Finding the pressure that gives TiH2 (I4/mmm) a desired density

The aim here is to find the pressure at which TiH2 (I4/mmm) has a density of 3.914 g/cm³ to within 0.010 g/cm³. We address this with PBE in VASP. Runs are available at 0, 2.5, 5 and 7.5 GPa and at no other settings.

The first run, at 0 GPa, gives 3.844 g/cm³. The value so far is too low. Since pressure raises the density, the next run moved to 2.5 GPa, which gave 3.911 g/cm³. This meets the target of 3.914 g/cm³ within the tolerance, which concludes the search.